### MnCdTe2 (P312): finding the share of Cd replaced by Zn that gives the wanted mean nearest-neighbour distance

Here we look for a share of Cd replaced by Zn that brings the mean nearest-neighbour distance of MnCdTe2 (P312) to 2.9062 Å. The tolerance is 0.0070 Å. The runs use PBE in VASP 6.6.1. Pick from 0, 33.3, 66.7 and 100 %. Those are the only settings we can run.

We start at 66.7 %. The result is 2.8931 Å. The result is too low. To see which way to go, we need a second run. At 100 % we get 2.8745 Å. A straight line through the last two points meets the target at roughly 43 %. So we try 33.3 % next. The result is 2.9261 Å. The target of 2.9062 Å is bracketed by 33.3 % and 66.7 %, which are neighbouring settings. Both results still fall outside the tolerance. We report 66.7 % as the closest, with 2.8931 Å. If we draw a straight line between the two results, the target sits at about 53 %.